# The volume per atom of Li3Sb (Fm-3m) as a function of biaxial strain in the (001) plane, and where it meets the target

At what biaxial strain in the (001) plane does the volume per atom of Li3Sb (Fm-3m) come to 17.00 Å³, within 0.02 Å³? Calculations with MS2 in GPAW 26.7.0 will settle this. We should keep in mind that runs can only be made at the following settings: -1.6, -0.8, 0, +0.8 and +1.6 %.

The first run, at -0.8 %, gives 17.11 Å³. The value so far is too high. Since stretching a crystal usually gives it more volume, the next setting should lie on the side this indicates, and so we take -1.6 %, which gives 17.00 Å³. That lies within the tolerance of the target, so the search ends here.